Screening crystals of space group P-4m2 for a target effective electron mass

There are 14 crystals of space group P-4m2 to choose from. The aim is an effective electron mass of 0.46 mₑ, within 0.03 mₑ. Candidates are calculated one after the other with PBEsol in CP2K. Earlier calculations give the minimum direct gap of each candidate. The table lists them.

```
candidate    minimum direct gap (eV)
Cs2K3CuTeO2                      0.9
NaMgCuTe2                        0.8
ZrHfO4                           4.3
Cs2K3AgTeO2                      1.2
LaTaO4                           2.6
NbBiO4                           0.7
ScAlGa2N4                        2.4
ZrHf3O8                          4.4
Zr3GeO8                          1.0
B2PN                             0.3
Al4AsP3                          1.4
ZnCdSe2                          0.6
Al2SbAs                          0.7
MgZnSe2                          1.5
```

Earlier results for crystals of space group P-4m2 help here. In them, minimum direct gap and effective electron mass mostly increase together. The choice of candidate follows from this.

1. First, B2PN is calculated. Its effective electron mass is 0.24 mₑ.
2. The value is too low. We therefore choose a crystal with a larger minimum direct gap. That crystal is Cs2K3AgTeO2, with 1.2 eV. It gives 0.46 mₑ.

The value meets the target of 0.46 mₑ. The search ends with this crystal.